For WSiGe (I4mm), the Fermi velocity depends on the biaxial strain in the (001) plane. Runs with PBE in VASP find the biaxial strain in the (001) plane that gives 5.12 ×10⁵ m/s, within 0.01 ×10⁵ m/s. These calculations start from structures relaxed with another method, PBEsol. Calculations can be done at -3, -2, -1 and 0 % and at no other setting.

First run at 0 %. Result: 5.05 ×10⁵ m/s. Run 1 was at an end of the available range. The value was too low. The search continues on the one remaining side. Setting -1 % gives 5.08 ×10⁵ m/s. A straight line through the last two runs reaches the target at about -2.3 %. The nearest available setting is -2 %. It gives 5.10 ×10⁵ m/s. A linear estimate from the last two runs gives about -3.0 %. The run is made at -3 %, the nearest setting. Result: 5.13 ×10⁵ m/s. The target 5.12 ×10⁵ m/s is met within the tolerance. The search ends here.

Below is the full list of runs, in the order they were carried out.

```
strain (%)  mean Fermi velocity (×10⁵ m/s)
0                                     5.05
-1                                    5.08
-2                                    5.10
-3                                    5.13
```